Setting the band gap of Hf3Sn3N8 (R-3m) by adjusting the share of Hf replaced by Zr

At which share of Hf replaced by Zr does the band gap of Hf3Sn3N8 (R-3m) come to 1.774 eV, within 0.007 eV? This is determined here with PBEsol0 calculations carried out in VASP. The crystal structures were not relaxed with the method used for the properties but, in a preceding step, with PBEsol. Runs can be carried out only at 0, 33.3, 66.7 and 100 %, so the answer has to be found among these settings.

Starting at 66.7 %, the calculation returns 1.815 eV. This is too high, and a single run does not show which way the setting should move, so a second run is made at 100 %. It gives 1.777 eV. With this result the target of 1.774 eV is met within the tolerance, and the search ends.